The question is at which pressure the band gap of Tl3AsS3 (R3m) reaches 0.55 eV, within 0.04 eV. It is answered by calculations with PBE in CP2K 2026.2. At settings other than 0, 2, 4 and 6 GPa, no runs could be done.

The calculation at 0 GPa serves as a starting point and gives 1.17 eV. The value from the first run is too high, and that run used the extreme setting. Accordingly, the search continues on the one remaining side with 4 GPa, which gives 0.53 eV.

This result is close enough to the target of 0.55 eV, so the search stops here, after two runs in total. Interpolation between the runs places a value of exactly 0.55 eV at about 3.88 GPa.